## Search among crystals of space group P6_3/mmc for a given volume per atom

This section searches 12 crystals of space group P6_3/mmc for one with a volume per atom of 15.9 Å³ to within 0.3 Å³, calculating the volume per atom of each candidate in turn with PBE+U in VASP. The mean atomic mass of each candidate is already known:

\begin{tabular}{lr}
\hline
candidate & mean atomic mass (u) \\
\hline
Mn2CrGaO5 & 34.62 \\
Sr3VIr2O9 & 56.15 \\
Sr3Fe2WO9 & 46.83 \\
AlInCo4O7 & 37.66 \\
Gd3Al3SiB2 & 66.93 \\
GdMg2Ag9 & 98.06 \\
Ba3NiRe2O9 & 65.81 \\
Na4GdSn6 & 87.41 \\
Ba3CoSb2O9 & 57.23 \\
Rb3V2F9 & 37.80 \\
Gd2Ag3Ru & 123.20 \\
EuZn2Cu9 & 71.22 \\
\hline
\end{tabular}

Among crystals of space group P6_3/mmc, a higher mean atomic mass mostly goes with a larger volume per atom, according to earlier results. The choice of the next candidate follows this trend.

The search begins with Gd3Al3SiB2, for which the calculated volume per atom is 18.6 Å³. Above target, so the next choice is Sr3VIr2O9, with a lower mean atomic mass of 56.15 u. It yields 12.8 Å³. The straight line through the two latest results reaches the target near a mean atomic mass of 61.91 u. The nearest candidate left is Ba3NiRe2O9, at 65.81 u, which gives 13.9 Å³. Search ended without a match. From the results obtained and the search rule, the wanted crystal should have a mean atomic mass between 65.81 u and 66.93 u. No untried candidate falls in this interval. Closest result: Ba3NiRe2O9, with 13.9 Å³.